Calculations with SevenNet-l3i5+D3(BJ) in SevenNet are used to find, among 14 crystals that contain oxygen, a crystal whose volume per atom equals 12.81 Å³ to within 0.20 Å³. Only one candidate is calculated at a time. For all candidates, the mean atomic mass is available beforehand. The values are listed below.

| candidate | structure | mean atomic mass (u) |
|---|---|---|
| BiSbO4 | Cmmm | 65.8 |
| LaScCdO4 | I4mm | 51.5 |
| RbNaTa2O6 | P4/mmm | 56.6 |
| AlGaIn2O6 | P-6m2 | 42.2 |
| SiGeO4 | Pmn2_1 | 27.5 |
| Na2InH4IO4 | P4/nmm | 29.6 |
| ScPb2SbO6 | Amm2 | 67.7 |
| BaTiSnPbO6 | F-43m | 60.7 |
| SiCO4 | C222_1 | 17.3 |
| MgZnO2 | Cmmm | 30.4 |
| NaLaHf2O6 | I-42m | 61.5 |
| RbIO3 | R3m | 52.1 |
| LaTaO4 | Cmc2_1 | 64.0 |
| AlInO3 | R3c | 38.0 |

Among crystals that contain oxygen, earlier results indicate that the volume per atom is mostly larger where the mean atomic mass is higher. This trend was used in selecting candidates.

For BiSbO4, the first candidate, the volume per atom is calculated to be 14.31 Å³. As the value exceeds the target, a candidate with a lower mean atomic mass is chosen, namely RbNaTa2O6 (56.6 u), which yields 12.86 Å³. This crystal is thus the one sought, and no further candidates were calculated. In total, two runs were made.